Matching a wanted effective electron mass within crystals of four elements

We search 14 crystals of four elements for an effective electron mass of 0.645 mₑ, within 0.060 mₑ. Each candidate is calculated in turn with RPBE in VASP 6.6.1. All structures were first relaxed with PBE. The calculations here used those structures.

Earlier calculations provide the band gap for each candidate, as listed in the table.

| candidate | band gap (eV) |
|---|---|
| Ca2HfSnO6 (Amm2) | 3.13 |
| Ba2TaAlO6 (Fm-3m) | 3.58 |
| AlGaIn2O6 (R3) | 2.05 |
| AlGaInAs3 (Imm2) | 0.40 |
| Hf2SiSnO8 (Pmm2) | 3.45 |
| SiGe4SnN8 (I-4) | 1.46 |
| NaLiNb2O6 (R3) | 3.22 |
| KLiNb2O6 (R3m) | 1.08 |
| NbPb2SbO6 (Amm2) | 1.70 |
| YScInN3 (Cmmm) | 0.49 |
| Cs3Rb2Ca2As3 (Imm2) | 0.34 |
| Cs4RbCa2As3 (I4/mmm) | 0.41 |
| Li2TaNbO6 (R-3) | 2.77 |
| Li2Be2GeS (P4mm) | 0.49 |

Earlier work on crystals of four elements shows a trend. A larger band gap mostly comes with a larger effective electron mass. The next candidate is chosen with this in mind.

1. We start with Hf2SiSnO8. The calculated effective electron mass is 0.937 mₑ.
2. The result is too high. We turn to a smaller band gap and choose Li2TaNbO6 (2.77 eV). It yields 0.625 mₑ.

This meets the target of 0.645 mₑ, so the search ends here.